The aim is to identify, among 12 films with (11-20) faces, a crystal whose ionisation energy is 5.4 eV within 0.1 eV. Candidates are calculated sequentially with PBEsol, using VASP.

Earlier calculations give the following values of band gap for the candidates.

```
candidate           crystal structure                    film  band gap (eV)
AlGa4P5(11-20)                    R3m                   3.8 Å           1.83
GaIn2N3(11-20)                   P3m1                   5.1 Å           0.57
Al2InPN2(11-20)                  P3m1                   5.2 Å           0.52
Al3InSb3As(11-20)                 R3m                   8.7 Å           0.49
CaHgI2F2(11-20)                  R-3m                   5.9 Å           2.17
CsKBr2(11-20)                   P-3m1                   7.1 Å           3.88
AgHF2(11-20)                     R-3m                   3.7 Å           2.49
AlAs(11-20)                  wurtzite                   6.0 Å           0.93
Ga2In2AsPN2(11-20)                  –   7 Å, P at the surface           0.16
Li2AlCuAs2(11-20)                 R3m                   8.3 Å           0.48
Pb5TeSe4(11-20)                  R-3m                   4.4 Å           1.43
GaAlN2(11-20)                       –  8 Å, Al at the surface           2.14
```

Among films with (11-20) faces, a larger band gap has in earlier results mostly gone with a higher ionisation energy, and the choice is made accordingly.

The first calculation, for CaHgI2F2(11-20), gives 6.1 eV. This is above the target, so a crystal with a smaller band gap is taken next: AlAs(11-20), with a band gap of 0.93 eV. It gives 5.5 eV. With this result the target of 5.4 eV is met within the tolerance, and the search among the crystals ends here.